Target: a strain normal to the plane of -1.386 % for BaHfN2 (R3m), within 0.100 %. The biaxial strain in the (0001) plane is varied. Runs use LDA in SIESTA. Runs are available only at -2.4, -1.2, +1.2 and +2.4 %.

Run 1 at -1.2 % gives 0.657 %. Current value: too high. It is known that a crystal that is stretched in a plane usually gets thinner across it. That points to +1.2 %, which gives -0.679 %.

A straight line through the two latest runs meets the target at about +2.5 %. At +2.4 %, the nearest setting, the run gives -1.359 %. This meets the target of -1.386 %. No further runs.